## Screening crystals that contain oxygen for a wanted effective electron mass

Which of these 9 crystals that contain oxygen reaches an effective electron mass of 0.26 mₑ (within 0.03 mₑ)? We check one candidate after another with LDA calculations in FLEUR.

From previous calculations, we already know the band gap of every candidate. They are listed below.

| candidate | structure | band gap (eV) |
|---|---|---|
| TiSnPb2O6 | I4/m | 2.332 |
| ScAlO3 | cubic perovskite | 1.437 |
| LaScO3 | P3m1 | 3.533 |
| ZrGeO4 | P-4m2 | 1.137 |
| Ba2ScGaO4F2 | I4/mmm | 3.508 |
| ZnO | wurtzite | 0.807 |
| LaLuO3 | P3m1 | 3.973 |
| ScZnInO4 | R3m | 1.893 |
| LuAl2BiO6 | P4/mmm | 2.450 |

Earlier results for crystals that contain oxygen show that those with a larger band gap mostly have a larger effective electron mass. We use that to pick the next candidate.

1. We start with LaScO3, which gives 1.02 mₑ.
2. Too high, so the next candidate should have a smaller band gap. We take ZrGeO4 (1.137 eV) and get 0.27 mₑ.

So this crystal matches within the tolerance, and the search stops here.